Using tblite with GFN1-xTB, we determined which strain along [001] under uniaxial stress brings the volume per atom of Ge (diamond) to 24.234 Å³, allowing a deviation of 0.020 Å³. Runs are available at -2, -1, 0, +1 and +2 % and at no other settings.

At -1 %, the calculated value is 24.319 Å³.

The current value is too high. As stretching a crystal usually gives it more volume, the appropriate next setting is -2 %, and this yields 24.236 Å³.

This lies within the tolerance, and the search ends here.